The question: which of 12 films with (11-20) faces has a net spin moment per atom of 1.28 μB, within 0.05 μB? We calculate the net spin moment per atom with PBEsol in VASP, one candidate at a time. We start from known values. Earlier calculations give the following mean nearest-neighbour distances:

```
candidate	crystal structure	film	mean nearest-neighbour distance (Å)
CoAg(11-20)	–	8 Å, Ag at the surface	2.4341
Co3CuAg2(11-20)	–	8 Å, Cu at the surface	2.3667
Cr3Te2Se(11-20)	P-6m2	5.7 Å	2.6213
RbGdS2(11-20)	R-3m	4.1 Å	2.7685
CoNiCu(11-20)	P3m1	3.7 Å	2.3359
FeTe(11-20)	NiAs type	6.0 Å	2.5094
Co3Ge2(11-20)	P-6m2	5.8 Å	2.3479
RbGdSe2(11-20)	R-3m	6.3 Å	2.9279
Cr2SbTe(11-20)	P-6m2	6.0 Å	2.6508
Fe2Ni2AsP(11-20)	R-3m	7.4 Å	2.2247
MgFeO2(11-20)	R-3m	5.9 Å	1.9983
MnZnTe2(11-20)	R3m	4.3 Å	2.5844
```

For films with (11-20) faces, earlier results suggest a simple rule: a larger mean nearest-neighbour distance mostly means a larger net spin moment per atom. We follow it here.

Starting with FeTe(11-20), we get 0.88 μB.

That is too low, so next we take a crystal with a larger mean nearest-neighbour distance: Cr2SbTe(11-20), whose mean nearest-neighbour distance is 2.6508 Å. It gives 1.62 μB.

Drawing a straight line through the two latest results, we expect the target near a mean nearest-neighbour distance of 2.5858 Å. We take MnZnTe2(11-20) (2.5844 Å) and get 1.25 μB.

This is the crystal we were looking for, found after three runs.